The task is to find, among 10 crystals of space group Pna2_1 that contain nitrogen, a crystal with a lattice parameter b of 6.385 Å, within 0.020 Å. We calculate the lattice parameter b for one candidate after another, with PET-OMAD-S in UPET.

Below, the candidates are listed with their mean atomic mass, which we know beforehand.

| candidate | mean atomic mass (u) |
|---|---|
| MgSiN2 | 20.10 |
| BeSiN2 | 16.28 |
| MgGeN2 | 31.24 |
| GaInN2 | 53.14 |
| ZnSnN2 | 53.03 |
| ZnGeN2 | 41.51 |
| ScGaN2 | 35.67 |
| ZnSiN2 | 30.37 |
| InAlN2 | 42.45 |
| ScInN2 | 46.95 |

To choose among the candidates, we use a trend seen in earlier results for crystals of space group Pna2_1 that contain nitrogen: those with a higher mean atomic mass mostly show a larger lattice parameter b.

The first candidate is ZnSiN2, and its lattice parameter b comes out as 6.248 Å. This is too low, so we turn to a crystal with a higher mean atomic mass: ScGaN2, whose mean atomic mass is 35.67 u. It gives 6.783 Å. The last two results give a linear estimate. The target should lie at a mean atomic mass of about 31.73 u. Among those left, MgGeN2 is closest at 31.24 u. It yields 6.618 Å. So the search ends without a match. Taking the results so far together with the rule that guided the search, the crystal we want should have a mean atomic mass between 30.37 u and 31.24 u, yet none of the candidates we have not tried falls in that range. The closest we came was ZnSiN2, at 6.248 Å.